**Finding a crystal with a given volume per atom among crystals that contain fluorine**

The question is which of 12 crystals that contain fluorine reaches a volume per atom of 18.3 Å³, to within 0.3 Å³. Each candidate is calculated separately with SCAN, using VASP. The table below lists the mean atomic mass of each candidate, which is already known.

```
candidate         structure  mean atomic mass (u)
AgF               rock salt                    63
CsMgF3     cubic perovskite                    43
KF                rock salt                    29
CsF               rock salt                    76
NbOF2                P4/mmm                    37
La2HSe2F              P-6m2                    76
SrClF                P4/nmm                    47
KCdCO3F               P-6m2                    33
CsHF2                I4/mcm                    43
GaF3                   R-3c                    32
CsCaF3     cubic perovskite                    46
La2HS2F               P-6m2                    60
```

Earlier results for crystals that contain fluorine show that those with a higher mean atomic mass mostly have a larger volume per atom. This rule guides the choice of the next candidate.

We start with CsMgF3, which gives 14.5 Å³.

To raise the result, we choose a higher mean atomic mass. The candidate La2HS2F (60 u) gives 18.8 Å³.

Too high. Following the rule of thumb, we pick SrClF, with a lower mean atomic mass of 47 u. The result is 19.7 Å³.

Against the expected tendency, SrClF moved the result away from the target. The mean atomic mass alone does not determine the outcome. The search goes on. To lower the result, we choose a lower mean atomic mass. The candidate CsCaF3 (46 u) gives 18.3 Å³.

No further crystals need to be checked, because this result is within the tolerance. This crystal is the one that was looked for.